Among 12 crystals of space group P-6m2, one with a density of states near the Fermi level of 1.396 states/eV per atom (tolerance 0.050 states/eV per atom) is sought. Candidates are calculated one by one using WC in Quantum ESPRESSO 7.5. Structures used here come from an earlier relaxation with PBE.

The known mean atomic mass of each candidate is listed below.

\begin{tabular}{lr}
\hline
candidate & mean atomic mass (u) \\
\hline
Li2NCl & 16 \\
MnCo3 & 58 \\
AlCo3 & 51 \\
V6CoCu & 54 \\
Ni3Pd & 71 \\
FeCo3 & 58 \\
Na6SiTe & 37 \\
Ti6CoCu & 51 \\
K2NCl & 32 \\
MgCuO2 & 30 \\
Na6GeTe & 42 \\
Na2NCl & 24 \\
\hline
\end{tabular}

For crystals of space group P-6m2, earlier results link a higher mean atomic mass to a mostly higher density of states near the Fermi level. The next candidate is chosen on that basis.

Starting with Na6SiTe, the calculated density of states near the Fermi level is 0.224 states/eV per atom.

Since the result is below target, Ni3Pd is chosen for its higher mean atomic mass of 71 u. It gives 2.124 states/eV per atom.

Above target. The next candidate, Ti6CoCu, has a lower mean atomic mass of 51 u and returns 1.376 states/eV per atom.

This crystal meets the target, and no further candidates need to be checked.